The question is which of 9 crystals of space group R3m has a density of states near the Fermi level of 0.87 states/eV per atom, within 0.03 states/eV per atom. The density of states near the Fermi level is calculated one candidate at a time with BLYP in SIESTA. The crystal structures were relaxed beforehand with PBE. Each candidate's mean atomic mass is already known. The table below shows these values.

```
candidate,mean atomic mass (u)
TiTaNb2C3,64.38
HfTaNb2C3,83.04
Zn4CuO5,40.51
Fe2CoPt,91.43
CaZrPN,44.07
TaNb2VC3,64.82
Fe2CoPd,69.26
B4AsPN2,22.14
TaNb2MoC3,71.25
```

Within crystals of space group R3m, the mean atomic masses and densities of states near the Fermi level from earlier results mostly rise together. A higher mean atomic mass thus points to a higher density of states near the Fermi level. This guides which candidate is tried next.

The calculation for TaNb2MoC3 comes first. It yields 0.23 states/eV per atom. The target is higher than this result. A candidate with a higher mean atomic mass is therefore chosen. Fe2CoPt, at 91.43 u, gives 0.88 states/eV per atom. The tolerance is met by this crystal. The search took two runs in total.